Finding the pressure that gives AlB7N8 (Fmm2) a chosen density

The question here is at which pressure the density of AlB7N8 (Fmm2) reaches 2.464 g/cm³, within 0.006 g/cm³. We answer it with PET-OMAD-S+D3(BJ) calculations in UPET 0.3.1. Keep in mind that runs are possible only at 0, 0.5, 1 and 2 GPa, and at no other setting.

Starting at 2 GPa, we get 2.555 g/cm³. The result is too high. It helps to recall that pressure raises the density. Following that, we try 1 GPa, which gives 2.499 g/cm³. The linear estimate from the last two runs is about 0.37 GPa. We take 0.5 GPa, the nearest setting we have, which gives 2.467 g/cm³. That is within the tolerance of the target, so the search ends here.